## A crystal with the wanted maximum zone-centre phonon frequency without LO shift among crystals of space group Pmm2

I search 9 crystals of space group Pmm2 for a maximum zone-centre phonon frequency without LO shift of 226 cm⁻¹, within 9 cm⁻¹. Each candidate gets its own PET-MAD-S 1.6 calculation in UPET 0.3.1. Here is the mean nearest-neighbour distance for each candidate, as known from earlier calculations.

```
candidate    mean nearest-neighbour distance (Å)
GaIn3Sb3As                                 2.714
Zn2Cd4Te5Se                                2.709
Hf2SiC                                     2.438
Ga2In2Sb3As                                2.630
TaWMo4P6                                   2.462
TaVN2                                      2.145
Zn4PTe2Br                                  2.437
MgZr2PbS6                                  2.447
Al3Ag5Sb4                                  2.869
```

For crystals of space group Pmm2, earlier results show the maximum zone-centre phonon frequency without LO shift mostly falling as the mean nearest-neighbour distance rises. I use this to pick the next candidate. The first candidate is MgZr2PbS6, with a maximum zone-centre phonon frequency without LO shift of 424 cm⁻¹. That is too high, so I take a crystal with a larger mean nearest-neighbour distance next: GaIn3Sb3As, whose mean nearest-neighbour distance is 2.714 Å. It gives 221 cm⁻¹. It falls within the tolerance, so this crystal is the one, found after two runs.